We seek the pressure at which TaVSi2 (Pmmm) has a lattice parameter b of 3.7343 Å, within 0.0030 Å. The answer comes from PBE calculations in CP2K 2026.2. The available settings are 0, 5, 10 and 20 GPa. No others can be used.

A first run at 0 GPa gives 3.7671 Å.

The value so far is too high. It is known that pressure usually shortens the lattice parameters. The next run therefore used 5 GPa and gave 3.7513 Å.

The last two runs define a straight line. It meets the target near 10.4 GPa. The nearest setting we can use is 10 GPa, which gives 3.7354 Å.

This meets the target of 3.7343 Å within the tolerance. The search ends after three runs.